For Al3InAs4 (P-43m), we look for the strain along [001] under uniaxial stress at which the minimum direct gap equals 2.294 eV within 0.006 eV. Each run uses B3LYP in PySCF. A relaxation with PBE precedes these calculations and fixes the crystal structures. Our calculations admit no settings other than 0, +0.75, +1.5 and +2.25 %.

We start the search at 0 %, which gives 2.408 eV.
An extreme setting starts the search, and its result exceeds the target. This leaves candidates on one side only. Among them, +1.5 % comes next and gives 2.333 eV.
Drawing a straight line through the last two results, we expect the target at about +2.28 %. The nearest setting we can use is +2.25 %, which yields 2.291 eV.
The value falls within the tolerance, which concludes the search.